The pressure that gives RbLiTa2O6 (R32) a chosen mean nearest-neighbour distance

This entry records a search for the pressure at which RbLiTa2O6 (R32) attains a mean nearest-neighbour distance of 2.050 Å to within 0.005 Å, using PBEsol in VASP. Calculations for this entry are available only at 0, 5, 10 and 20 GPa.

The search begins at 0 GPa, where the result is 2.109 Å.

Given that pressure usually brings the atoms closer together, a result that is too high calls for a move toward 10 GPa. The run there gives 2.050 Å.

The result lies within the allowed deviation from the target, so the search ends after two runs.